# TiSnS4 (single layer): search over biaxial strain in its plane for a target maximum zone-centre phonon frequency without LO shift

Using PBE in the unnamed code, I vary the biaxial strain in its plane until the maximum zone-centre phonon frequency without LO shift of TiSnS4 (single layer) is 328 cm⁻¹ to within 2 cm⁻¹. The settings open to me are -3, -1.5, 0, +1.5 and +3 %, and nothing else.

The first run, at 0 %, gives 354 cm⁻¹. The value is above the target. To find out which way to move, I ran -3 %, which gives 375 cm⁻¹. A straight line through the last two runs reaches the target at about +3.7 %. The nearest setting available is +3 %, which gives 327 cm⁻¹. Close enough to 328 cm⁻¹. Search done.